Search over share of Bi replaced by Sb for a target bulk modulus in Sn2Bi2O7 (Fd-3m)

We look for the share of Bi replaced by Sb that gives Sn2Bi2O7 (Fd-3m) a bulk modulus of 158.5 GPa, to within 0.4 GPa, using SevenNet-0 in SevenNet 0.13.0. The only settings we can calculate are 25, 50, 75 and 100 %.

The run at 100 % gives 162.8 GPa. The first run sits at an end of the available settings and comes out too high. That leaves settings on one side only. Next is 50 %, which gives 155.2 GPa. A straight line through the last two runs reaches the target at about 72 %. The nearest available setting is 75 %, and it gives 158.4 GPa. This is within the tolerance, so the search stops here.